# Searching crystals of three elements for one with the wanted basal-plane phonon-limited resistivity at 300 K

Here is the search for a basal-plane phonon-limited resistivity at 300 K of 15.2 μΩ cm, within 0.7 μΩ cm, among 12 crystals of three elements. The basal-plane phonon-limited resistivity at 300 K was calculated for one candidate at a time, with PBEsol in the unnamed code. For each candidate, the Fermi velocity is known from earlier work, and I've listed it below.

| candidate | structure | mean Fermi velocity (×10⁵ m/s) |
|---|---|---|
| NbWMo | I4mm | 8.05 |
| ZrTaC2 | R-3m | 7.27 |
| TaWMo | P3m1 | 7.53 |
| ZrHfC | R3m | 3.94 |
| TaNbW2 | P4/mmm | 7.07 |
| TiTaC2 | P-4m2 | 5.51 |
| Hf2PC | R-3m | 6.97 |
| Cu2PtRh | P4mm | 2.90 |
| Cu2RuMo | P4/mmm | 3.55 |
| InCu2Sn | P-6m2 | 10.83 |
| InCd2N | R-3m | 5.17 |
| ZrTiC2 | P4/mmm | 4.83 |

I chose candidates with one trend in mind: in earlier results for crystals of three elements, those with a higher Fermi velocity tend to have a lower basal-plane phonon-limited resistivity at 300 K. I started with InCd2N, which came out at 34.3 μΩ cm. Since the result is above the target, I picked InCu2Sn, whose Fermi velocity is higher, at 10.83 ×10⁵ m/s. It came out at 5.2 μΩ cm. Fitting a straight line to the last two results gives a Fermi velocity of 8.88 ×10⁵ m/s or so for the target. Among the rest, NbWMo is closest at 8.05 ×10⁵ m/s, and its value came to 3.6 μΩ cm. With NbWMo the search went backwards, despite the rule of thumb, so the Fermi velocity evidently isn't everything. Since the result is below the target, I picked Hf2PC, whose Fermi velocity is lower, at 6.97 ×10⁵ m/s. It came out at 15.0 μΩ cm. So this is the crystal in question, and the search ended after four runs.